KCuMoN2 (P-4m2): mean nearest-neighbour distance against strain along [100] under uniaxial stress

Exercise: at which strain along [100] under uniaxial stress does the mean nearest-neighbour distance of KCuMoN2 (P-4m2) reach 2.2041 Å, within 0.0008 Å? We answer this with PBE calculations in VASP. Consider only -1.5, -1, -0.5 and 0 %, since runs at any other setting are not possible here.

The first run, at 0 %, gives 2.2150 Å. With the value too high, the next setting is chosen on the side indicated by the fact that stretching a crystal usually moves its atoms apart. This is -0.5 %, and the result is 2.2092 Å.

The line through the two most recent results meets the target at roughly -0.94 %. Rounded to an available setting, this is -1 %, giving 2.2036 Å. The value is accepted. In total, three runs were made.